This search looks for the pressure that brings the change in volume per atom of ZnNiCu2 (P4/mmm) to −1.857 %, with a tolerance of 0.100 %, using PET-OMAD-S calculations run in UPET. The available settings for this search are 1.5, 3, 4.5 and 6 GPa, so the answer has to be taken from these alone.

Starting at 1.5 GPa, we obtain −0.932 %. Since the value from the first run is too high and that run already used the end of the range, every remaining candidate lies on one side. The next candidate, 4.5 GPa, gives −2.618 %.

Drawing a straight line through the two most recent points gives roughly 3.1 GPa for the target. The closest setting we can use is 3 GPa, and it yields −1.803 %. The result is close enough to the target of −1.857 %, and the search stops after three runs.